Pressure and the minimum direct gap of LuHfAlO5 (Amm2)

Calculations with HSE06@PBE in GPAW 26.7.0 show at which pressure the minimum direct gap of LuHfAlO5 (Amm2) comes to 5.719 eV, within 0.005 eV. The crystal structures had been relaxed with r2SCAN before these calculations. The available settings are 0, 2, 4 and 6 GPa. No others can be used.

The first run, at 0 GPa, gives 5.646 eV.

The search started from an extreme setting. That run gave a value that was too low. All remaining settings therefore lie on one side. The next choice was 4 GPa, which gave 5.717 eV.

With 5.717 eV at 4 GPa, the target is met. This took two runs.